Screening crystals that contain aluminium for a target band gap

Which of 11 crystals that contain aluminium has a band gap of 1.500 eV, within 0.030 eV? We calculate the band gap for one candidate at a time with revPBE+D3(BJ) in SIESTA 5.4.2. The structures used here come from an earlier relaxation with PBEsol.

Known mean atomic mass of each candidate:

```
candidate           mean atomic mass (u)
AlAs (zinc blende)                    51
GaAlSb2 (R3m)                         85
Al3In2As2P3 (R3m)                     55
InAlN2 (R3m)                          42
LiAlO2 (P4_12_12)                     16
Al3In2As5 (R3m)                       69
Al2SbAs (P-4m2)                       63
AlSb (zinc blende)                    74
Al4Sb3As (P-43m)                      69
AlGa2AsP2 (Cm)                        51
Al4SbAs3 (P-43m)                      57
```

In earlier results for crystals that contain aluminium, the mean atomic mass and the band gap mostly move in opposite directions. A higher mean atomic mass points to a smaller band gap. This guides the search.

First candidate: LiAlO2. Result: 4.817 eV. This is too high. So a crystal with a higher mean atomic mass is next: Al3In2As5, with 69 u. It gives 0.993 eV. A straight line through the last two results points to a mean atomic mass of about 62 u. So Al2SbAs, with 63 u, is next. This gives 0.826 eV. Against the rule of thumb, Al2SbAs moved away from the target. Other factors than mean atomic mass matter too. We go on. With the result below the target, I go to a lower mean atomic mass and calculate AlAs (51 u). It gives 1.565 eV. The result is above the target. Next is Al3In2As2P3, whose mean atomic mass is higher, at 55 u. It gives 1.500 eV. This is the crystal the search looked for.